Goal: find the biaxial strain in the (0001) plane at which the maximum zone-centre phonon frequency without LO shift of GaInSb2 (R3m) reaches 226.01 cm⁻¹, within 1.00 cm⁻¹. Calculated with PBE+D3(BJ) in CP2K. We can compute at -2.4, -1.6, -0.8 and 0 % and at no other settings.

Run 1, at 0 %, gives 202.56 cm⁻¹.
Too low at the first run, which sat at the edge of the settings. So we can only go one way. The next run uses -1.6 %. Result: 224.01 cm⁻¹.
Still short of target. Pushed on to -2.4 %. Result is 229.30 cm⁻¹.
None of the settings gives a result within the tolerance. The target, 226.01 cm⁻¹, lies between the results of the neighbours -2.4 % and -1.6 %. -1.6 % is nearest, with 224.01 cm⁻¹. A straight line between them gives about -1.90 % at the target.